# Matching a target surface energy among films with (111) faces

The question is which of 10 films with (111) faces has a surface energy of 0.76 J/m², to within 0.07 J/m². We answer it with PBE calculations in Quantum ESPRESSO, one candidate at a time. Earlier calculations report the mean nearest-neighbour distance of all candidates, and the table below summarises these values.

```json
[
  {"candidate": "W(111)", "crystal structure": "bcc", "film": "4.6 Å", "mean nearest-neighbour distance (Å)": 2.5050},
  {"candidate": "LaIn3(111)", "crystal structure": "Cu3Au type", "film": "8.3 Å", "mean nearest-neighbour distance (Å)": 3.2942},
  {"candidate": "Co(111)", "crystal structure": "fcc", "film": "6.1 Å", "mean nearest-neighbour distance (Å)": 2.4605},
  {"candidate": "Ni3Pd(111)", "crystal structure": "Cu3Au type", "film": "6.3 Å", "mean nearest-neighbour distance (Å)": 2.5174},
  {"candidate": "Al3Cu(111)", "crystal structure": "Cu3Au type", "film": "4.5 Å", "mean nearest-neighbour distance (Å)": 2.7517},
  {"candidate": "MnZn3(111)", "crystal structure": "Cu3Au type", "film": "8.8 Å", "mean nearest-neighbour distance (Å)": 2.6702},
  {"candidate": "FeNi3(111)", "crystal structure": "Cu3Au type", "film": "6.1 Å", "mean nearest-neighbour distance (Å)": 2.4722},
  {"candidate": "NbIr3(111)", "crystal structure": "Cu3Au type", "film": "4.5 Å", "mean nearest-neighbour distance (Å)": 2.6131},
  {"candidate": "Ni(111)", "crystal structure": "fcc", "film": "6.1 Å", "mean nearest-neighbour distance (Å)": 2.4619},
  {"candidate": "NiPt3(111)", "crystal structure": "Cu3Au type", "film": "6.7 Å", "mean nearest-neighbour distance (Å)": 2.6983}
]
```

We rely on earlier results for films with (111) faces, in which a larger mean nearest-neighbour distance mostly accompanies a lower surface energy, to select among the candidates.

The search begins with Ni(111), which yields 1.96 J/m². To bring the value down, we select Al3Cu(111), whose mean nearest-neighbour distance of 2.7517 Å is larger, and obtain 0.82 J/m². The result identifies this crystal as the one sought.